Hf3Pt (P6_3/mmc): finding the pressure that gives a target density of states near the Fermi level

To find the pressure at which Hf3Pt (P6_3/mmc) has a density of states near the Fermi level of 0.951 states/eV per atom, within 0.005 states/eV per atom, a series of LDA (VWN) calculations was run in FLEUR. The geometries of the crystals come from an earlier relaxation with PBEsol. Runs can be performed at 0, 2.5, 5 and 10 GPa, and at no settings in between.

The search begins at 5 GPa, with a result of 0.992 states/eV per atom. The first value lies above the target, but with only one point the direction is unclear. A second run at 0 GPa gives 1.043 states/eV per atom. According to a straight line through the previous two runs, the target lies at about 9.0 GPa. At 10 GPa, the setting closest to this, the calculation gives 0.951 states/eV per atom. The result lies within the tolerance, and the search is complete after three runs.